## MgF2 (rutile): finding the strain along [110] under uniaxial stress that gives the wanted mean nearest-neighbour distance

The question here is which strain along [110] under uniaxial stress gives MgF2 (rutile) a mean nearest-neighbour distance of 1.9981 Å, within 0.0005 Å. I calculated it with PET-OMAD-S in UPET. I have -0.8, 0, +0.8 and +1.6 % to choose from when setting up runs, and nothing in between.

First run: 0 %, result 1.9899 Å. The result so far is too low. Since stretching a crystal usually moves its atoms apart, I moved to +0.8 %, which gives 1.9969 Å. Still short of the target in the same direction. At +1.6 % the result is 1.9981 Å. This lies within the tolerance, which ends the search after three runs.